## Mn3Ge (Cu3Au type): determination of the thickness of a film with (111) faces that yields a specified surface energy

This section determines the thickness of a film with (111) faces required for Mn3Ge (Cu3Au type) to reach a surface energy of 2.100 J/m² within 0.004 J/m². All runs were performed in Quantum ESPRESSO 7.5 at the PBEsol level. Of all conceivable settings, runs are possible only at 4.1, 6.2, 8.3 and 10.4 Å.

At 8.3 Å, the first calculation yielded 2.109 J/m². As the result lies above the target and the trend is not yet known, a second point was calculated at 10.4 Å, with the result 2.110 J/m². The step was in the wrong direction. A run at 4.1 Å, on the other side, resulted in 1.954 J/m². The target lies between the results at 4.1 Å and 8.3 Å, so 6.2 Å, between the two, was tried next. It gave 2.099 J/m². The target of 2.100 J/m² is thereby met within the tolerance, and the search was stopped.

The runs are summarised below in chronological order.

| thickness (Å) | surface energy (J/m²) |
|---|---|
| 8.3 | 2.109 |
| 10.4 | 2.110 |
| 4.1 | 1.954 |
| 6.2 | 2.099 |